Candidates: 8 crystals of the CsCl type. Wanted: an effective hole mass of 1.04 mₑ, tolerance 0.03 mₑ. The effective hole mass is computed candidate by candidate with PBE in GPAW. Table of minimum direct gaps, one per candidate, from earlier calculations:

```
candidate	minimum direct gap (eV)
KI	3.6
InI	1.2
NaBr	3.5
NaI	2.8
NaCl	4.5
TlI	2.1
CsI	3.8
NaF	6.0
```

Guide for this search: among crystals of the CsCl type, those with a larger minimum direct gap mostly have a larger effective hole mass. This comes from earlier results.

First: TlI. Result: 0.61 mₑ.

Too low. So the next pick has a larger minimum direct gap. NaBr, with 3.5 eV, gives 1.04 mₑ.

This is the crystal that was looked for. The search ends here.